Finding the right biaxial strain in the (001) plane for a chosen band gap in PbTiO3 (Amm2)

At which biaxial strain in the (001) plane does the band gap of PbTiO3 (Amm2) reach 3.736 eV, to within 0.010 eV? Calculations with GLLB-SC in GPAW can answer that. Structural relaxation was done beforehand, with PBE. The search is confined to -2, -1, 0, +1 and +2 %, as these are the only settings at which runs can be made.

A first calculation is made at +2 %. It returns 3.803 eV. With the first run at a limit of the range and its value too high, the remaining candidates all lie on one side. Trying 0 % next gives 3.663 eV. A straight line through the last two runs reaches the target at about +1.0 %. The nearest available setting is +1 %, which gives 3.729 eV. With that, the target of 3.736 eV is met within the tolerance after three runs.